## Screening crystals that contain magnesium for a target shear modulus

Which of 15 crystals that contain magnesium has a shear modulus of 28 GPa, within 1 GPa? To find out, we calculate the shear modulus of one candidate after another with PET-OMat-S in UPET 0.3.1.

For each candidate, the volume per atom is already known from previous calculations. The values are:

\begin{tabular}{lr}
\hline
candidate & volume per atom (Å³) \\
\hline
MgSn3S4 (Pm-3m) & 23.571 \\
Mg3Zn3In4N8 (C2) & 14.226 \\
Mg3HgTe3S (P3m1) & 31.997 \\
Mg2InCuS4 (I-42m) & 22.380 \\
Ba2MgHgO4 (P4/mmm) & 19.384 \\
CaMgSn2 (P4/mmm) & 25.881 \\
MgZnCd2Se4 (Cm) & 27.530 \\
Mg6Zn2GaN (P4/mmm) & 20.757 \\
MgCd2Te3 (P3m1) & 35.728 \\
Li2Mg (Cmcm) & 20.344 \\
Mg8SiGe2Sn (I4/mmm) & 22.876 \\
Mg3Sb2 (P-3m1) & 26.546 \\
Mg2Cd2Te3Se (C2) & 33.502 \\
MgZnPb2Te4 (Cm) & 34.875 \\
MgCdHg3Se5 (Imm2) & 29.815 \\
\hline
\end{tabular}

Since earlier results for crystals that contain magnesium show that a larger volume per atom mostly goes with a lower shear modulus, the volume per atom serves as a guide in this search.

For Mg2Cd2Te3Se, the first crystal calculated, the result is 13 GPa. Since the value is too low, the next candidate is Mg6Zn2GaN, with a smaller volume per atom of 20.757 Å³. Its result is 16 GPa. This is too low, so a crystal with a smaller volume per atom is next: Ba2MgHgO4, whose volume per atom is 19.384 Å³. It gives 21 GPa. That is below the target, so we choose Mg3Zn3In4N8, whose volume per atom of 14.226 Å³ is smaller. It gives 28 GPa. This crystal is the one sought, and the search ends with four runs in total.